We want the share of Ta replaced by Ti that brings the volume per atom of Ta3Si4Ge2 (C222) to 15.19 Å³, with a tolerance of 0.03 Å³. To find it, we run calculations with SevenNet-l3i5 in SevenNet 0.13.0 at several settings. For this exercise, a calculation can be done at 0, 33.3, 66.7 and 100 %, but not in between or beyond these values.

At 100 %, the first calculation gives 14.76 Å³. We began at one end of the range and got a value below the target. The search can only continue in one direction now. Trying 33.3 % gives 15.19 Å³. This is within the tolerance, so the search ends here.